### Screening crystals that contain silver for a target bulk modulus

I search 11 crystals that contain silver for a bulk modulus of 41 GPa, within 5 GPa, calculating each candidate in turn with PET-OMat-S in UPET. For each candidate, the formation energy from earlier calculations is:

| candidate | structure | formation energy (eV/atom) |
|---|---|---|
| Hf2Ag | Cmmm | 0.1021 |
| AlGaAg2Te4 | I-4 | −0.3304 |
| Ag4Bi4Se7S | R3m | −0.2482 |
| AlCoAgAs | Pm | −0.0497 |
| Ag2Au3Bi | R32 | 0.0181 |
| Ag2Mo | Immm | 0.6041 |
| NbCoAg | Imma | 0.3628 |
| LiIn2AgS4 | I-4 | −0.7033 |
| NbAl2Co8Ag | P3m1 | −0.0913 |
| CoAg | WC type | 0.4410 |
| CoAg | NiAs type | 0.4370 |

I choose the next candidate using a trend seen earlier for crystals that contain silver: where the formation energy is higher, the bulk modulus is mostly higher as well.

First I calculate Ag2Au3Bi and get 93 GPa.

Too high, so I move to a lower formation energy and pick AlGaAg2Te4 (−0.3304 eV/atom). The result is 41 GPa.

This is the crystal I was looking for, so the search ends here.